Among 11 crystals of space group R3m, one is sought whose maximum zone-centre phonon frequency without LO shift equals 593.33 cm⁻¹ to within 20.00 cm⁻¹. Calculations with PBEsol in the unnamed plane-wave code are made for a single candidate at a time. The bulk modulus of each candidate is known from earlier calculations and is listed below.

| candidate | bulk modulus (GPa) |
|---|---|
| Ga3B2P5 | 105 |
| HfAlCN | 230 |
| Al3In2AsP4 | 75 |
| WMoC | 319 |
| Zn2Cd3Te3S2 | 49 |
| Nb3CN | 269 |
| Cu3AsSe3S | 75 |
| Al7Sb3As4 | 62 |
| Si7Sn3 | 70 |
| TiMoN | 244 |
| AlIn4As5 | 58 |

For crystals of space group R3m, previous results indicate that the maximum zone-centre phonon frequency without LO shift is mostly higher where the bulk modulus is higher, and the search makes use of this. Starting with Zn2Cd3Te3S2 gives a maximum zone-centre phonon frequency without LO shift of 307.61 cm⁻¹. This is too low, so a crystal with a higher bulk modulus comes next: TiMoN, whose bulk modulus is 244 GPa. It gives 601.30 cm⁻¹. That matches the target of 593.33 cm⁻¹ to within tolerance, so this crystal is the one sought, found after two runs.